The target was a Debye temperature of 655.2 K, with a tolerance of 20.0 K, and the candidates were 10 crystals that contain hydrogen. Each run used MACE-MPA-0+D3(BJ) in MACE and covered a single candidate.

The table below lists the volume per atom of each candidate, taken from earlier calculations.

| candidate | structure | volume per atom (Å³) |
|---|---|---|
| SrCaOsH6 | F-43m | 11.2 |
| MgZnFeH6 | F-43m | 6.7 |
| SrMgFeH6 | F-43m | 8.9 |
| Na2GaH4ClO4 | P4/nmm | 12.1 |
| Na2ScH4ClO4 | P4/nmm | 13.3 |
| CaLiSiHO4 | P2_1 | 10.8 |
| AgH | wurtzite | 10.9 |
| NaCa2LiSi2H2O8 | P1 | 11.3 |
| Na2InH4ClO4 | P4/nmm | 13.5 |
| NaTeHO4 | P2_1/c | 13.8 |

For crystals that contain hydrogen, earlier results indicated that a larger volume per atom mostly went with a lower Debye temperature. We used this to choose among the candidates. Starting with SrMgFeH6, we found a Debye temperature of 449.3 K. The value lay below the target, so the search moved to a smaller volume per atom. For MgZnFeH6, with 6.7 Å³, the calculation gave 666.5 K. The value was close enough to 655.2 K, and the search stopped with this crystal.